Goal of this workflow: a band gap of 0.770 eV (within 0.008 eV) for In2O3 (R-3c), reached by adjusting the biaxial strain in the (11-20) plane. Each run is a PBE+D3(BJ) calculation in CP2K. Only the following settings are available for runs: -1, 0, +1 and +2 %.

Our first setting is 0 %, which gives 0.892 eV.

We are above the target, but one run does not give us a slope. At +2 %, the next run gives 0.768 eV.

The result of 0.768 eV at +2 % is within tolerance, and the search ends here after two runs.